At which thickness of a film with (110) faces does the mean nearest-neighbour distance of CuPd (CsCl type) come to 2.546 Å, to within 0.001 Å? Calculations with PBEsol in the unnamed code are used to answer this. Calculations are available only at the following settings: 6.3, 10.5, 14.7 and 18.8 Å.

The first run, at 18.8 Å, gives 2.556 Å. At the extreme setting used first, the value was too high. This leaves only the settings on one side to be tried. The run at 10.5 Å gives 2.549 Å. Although the last step brought the value closer to the target, it was insufficient, and a run at 6.3 Å, further along, follows. It yields 2.546 Å. The deviation from the target is within the tolerance, and the search stops here.

A complete list of the runs, arranged in the order in which they were made, is given in the table below.

```
thickness (Å)  mean nearest-neighbour distance (Å)
18.8                                         2.556
10.5                                         2.549
6.3                                          2.546
```